## Memo: which of the crystals of space group Cm meets the wanted minimum direct gap

The question is which of 11 crystals of space group Cm has a minimum direct gap of 3.75 eV, within 0.10 eV. I calculate the minimum direct gap with PBE in Quantum ESPRESSO, one candidate at a time. The table below lists the mean nearest-neighbour distance of each candidate from earlier calculations.

```
candidate   mean nearest-neighbour distance (Å)
Mg3Hg3Se5S                               2.5799
Zn3Te2S                                  2.4866
Y2In3BP6                                 2.4107
Cd5HgS6                                  2.5714
Hf3GeO8                                  1.9484
Zr2HfGeO8                                1.9943
Ca4B3SbO10                               1.6665
YAlGaN3                                  1.9815
HfIn2GeO7                                1.9044
AlGa3AsP3                                2.3949
ZnCd2Se2S                                2.4746
```

Earlier results for crystals of space group Cm show that those with a larger mean nearest-neighbour distance mostly have a smaller minimum direct gap. This relation guides the choice among the candidates.

1. Starting with Cd5HgS6, I obtain a minimum direct gap of 0.70 eV.
2. Below the target, so next comes HfIn2GeO7, whose mean nearest-neighbour distance is smaller at 1.9044 Å. It gives 2.44 eV.
3. Since the result is below the target, I picked a crystal with a smaller mean nearest-neighbour distance: Ca4B3SbO10, at 1.6665 Å. It gives 3.70 eV.

This is the crystal I was looking for, so the search ends here.